This brief records a search among 8 crystals of four elements for a density of 3.12 g/cm³ (tolerance 0.20 g/cm³). Each candidate is calculated in turn with VASP at the PBE level. The candidates and their mean atomic mass, which is already known, are given below.

```
candidate           mean atomic mass (u)
Ca3CdC4O12 (P-1)                   23.63
Co2NiPtAs2 (P-62m)                 86.91
Cu4Te2SeS (P3m1)                   77.55
MnCoNi2B2 (Fmm2)                   42.15
VCoNi3Mo (C2)                      63.65
YTiSO2 (P4/mmm)                    40.17
CaHgGeSe3 (P-6)                    91.70
Li4PdPtF12 (R-3m)                  30.96
```

Earlier results for crystals of four elements show that those with a higher mean atomic mass mostly also have a higher density. This relation guides the choice of the next candidate.

The first candidate is Cu4Te2SeS, with a density of 5.83 g/cm³. The result is too high, so a crystal with a lower mean atomic mass is taken next: MnCoNi2B2, with a mean atomic mass of 42.15 u. It gives 7.85 g/cm³. Against expectation, MnCoNi2B2 gives a value further from the target. Mean atomic mass evidently does not decide the outcome alone, and the search proceeds. Being too high, the last result points to a lower mean atomic mass. Ca3CdC4O12, with 23.63 u, is calculated next and gives 3.07 g/cm³. This crystal therefore meets the requirement, and the search concludes after three runs.